# Screening crystals of three elements by elastic constant C13

Goal: among 11 crystals of three elements, one with an elastic constant C13 of 46.0 GPa, within 2.0 GPa. Candidates run one by one with optB88-vdW in CP2K 2026.2.

From earlier calculations, the candidates have the following volumes per atom.

| candidate | structure | volume per atom (Å³) |
|---|---|---|
| HfSnSe4 | P-3m1 | 26.49 |
| GaAlP2 | P-4m2 | 20.92 |
| WMoSe4 | P-6m2 | 21.52 |
| GaAlSb2 | P-4m2 | 30.31 |
| AlGaBi2 | I-42d | 33.69 |
| GeIBr | P3m1 | 33.47 |
| SrSiN2 | P4/nmm | 12.95 |
| GaInSe2 | R3m | 28.16 |
| AlGaBi2 | P3m1 | 33.71 |
| TiTaC2 | P4/mmm | 10.71 |
| GaAlAs2 | P-4m2 | 23.83 |

Among crystals of three elements, a larger volume per atom has mostly gone with a lower elastic constant C13 in earlier results. The choice follows this. TiTaC2 first: 125.4 GPa. This is too high, so a crystal with a larger volume per atom is taken next: GaInSe2, whose volume per atom is 28.16 Å³. It gives 12.9 GPa. Linear estimate from the last two results: volume per atom about 23.03 Å³. Closest remaining is GaAlAs2, at 23.83 Å³, giving 44.9 GPa. This is the crystal sought, found after three runs.